Among 13 crystals of space group Fm-3m, a crystal is sought whose formation energy is -1.12 eV/atom ± 0.10 eV/atom. Candidates are calculated one by one with PBE in VASP. Known mean nearest-neighbour distance of the candidates (earlier calculations):

| candidate | mean nearest-neighbour distance (Å) |
|---|---|
| Ag3Mo | 2.82 |
| KAl2MoF6 | 2.33 |
| NaIn3 | 3.27 |
| Ti6AlTlN2 | 2.26 |
| Cs2PbCl6 | 2.85 |
| Sr2TiSnO6 | 2.15 |
| Cs2TiCl6 | 2.67 |
| LiPt7 | 2.77 |
| Zr8C7N | 2.35 |
| Cs2AgSbBr6 | 3.07 |
| Mg7Mn | 3.12 |
| BaSrRu2O6 | 2.17 |
| Ba2FeMoO6 | 2.16 |

Rule from earlier results, limited to crystals of space group Fm-3m: a larger mean nearest-neighbour distance mostly goes with a higher formation energy. This rule guides the choice.

1. Run 1: BaSrRu2O6, -1.77 eV/atom.
2. Since the value lies below the target, Zr8C7N is chosen for its larger mean nearest-neighbour distance of 2.35 Å. It yields -1.05 eV/atom.

The tolerance is met, and this crystal is the one looked for. The search took two runs.